## Identifying a crystal with a given Young's modulus among crystals that contain lanthanum

To determine which of 10 crystals that contain lanthanum has a Young's modulus of 161.18 GPa (tolerance 5.00 GPa), successive MACE-MPA-0 calculations were performed in MACE, one candidate at a time.

For reference, the previously calculated formation energy of each candidate is given in the table.

| candidate | structure | formation energy (eV/atom) |
|---|---|---|
| La2LuTaO7 | Cmmm | -3.472 |
| La4TeS3O4 | Cm | -2.694 |
| La2Te2BrCl | Pmc2_1 | -1.975 |
| LaScO3 | P2/m | -3.516 |
| LaAuSe2 | Pnnm | -1.295 |
| LaYAl2O6 | R3 | -3.219 |
| CaLa2HfO6 | P2_1/c | -3.590 |
| K2La2Si3O10 | I4/mmm | -2.826 |
| La10Sn6ICl | P-31m | -0.993 |
| La2Cd3Pt3 | Amm2 | -0.628 |

Earlier data for crystals that contain lanthanum suggest that the formation energy and the Young's modulus vary in opposite directions: where the formation energy is higher, the Young's modulus is mostly lower. The choice of candidates followed this pattern.

We began with La2Cd3Pt3, for which the Young's modulus was calculated to be 50.76 GPa. To raise the value, a candidate with a lower formation energy was selected. La4TeS3O4, with -2.694 eV/atom, gave 88.61 GPa. With the result below the target, the search moved to CaLa2HfO6, whose formation energy is lower at -3.590 eV/atom, and obtained 157.76 GPa. This crystal thus satisfies the target of 161.18 GPa and concludes the search.